Task: find which of 14 crystals that contain niobium has a density of 13.02 g/cm³, within 0.50 g/cm³. The density is calculated for one candidate at a time, with PBE in SIESTA 5.4.2.

The mean atomic mass of each candidate is already known:

\begin{tabular}{lrr}
\hline
candidate & structure & mean atomic mass (u) \\
\hline
TaNb4C5 & Amm2 & 61.3 \\
NbW3 & Fm-3m & 161.1 \\
TiTaNbC3 & Imm2 & 59.6 \\
NbIr3 & Cu3Au type & 167.4 \\
NbMoS4 & Cmmm & 52.8 \\
NbW & CsCl type & 138.4 \\
NbOs2 & cubic Laves & 157.8 \\
Hf5NbN6 & P-3m1 & 89.1 \\
HfNb5N6 & P-6m2 & 60.6 \\
HfNbO4 & P2\_1/c & 55.9 \\
Li2NbAgO4 & P-6m2 & 34.8 \\
TaNbCN & Cm & 75.0 \\
TaNbP2 & Imm2 & 84.0 \\
Nb4C5 & I4/m & 48.0 \\
\hline
\end{tabular}

For crystals that contain niobium, earlier results show a trend: those with a higher mean atomic mass mostly have a higher density. The search uses this.

Run 1 is NbMoS4. The density comes out at 4.46 g/cm³.

Too low, so we look for a higher mean atomic mass. NbW has 138.4 u. It gives 13.46 g/cm³.

The target was 13.02 g/cm³. This crystal meets it, so the search stops.